The search seeks, among 10 sheets that contain selenium, one with an electron affinity of 3.97 eV to within 0.06 eV, calculating each candidate in turn with vdW-DF-cx in VASP. All structures are those obtained by prior relaxation with PBE+D3(BJ). The band gap of each candidate, known from earlier calculations, is listed below.

```
candidate          form  band gap (eV)
Mo2Se3S        2 layers           1.15
PtSe2          2 layers           0.19
GeSn2Se6   single layer           0.34
In2SeS         4 layers           0.81
ZrHf2Se6       2 layers           0.32
WSe2           3 layers           1.06
Al2TeSe        2 layers           1.42
SnSe2          3 layers           0.59
WMoSe4         4 layers           0.87
GeAsSe         3 layers           1.54
```

In earlier results for sheets that contain selenium, those with a larger band gap mostly showed a smaller electron affinity. Candidates are chosen with this in mind.

The first calculation, of Mo2Se3S, yields 4.36 eV.

To lower the result, Al2TeSe, with a larger band gap of 1.42 eV, is calculated next: 4.01 eV.

Al2TeSe meets the target of 3.97 eV with 4.01 eV, after two runs.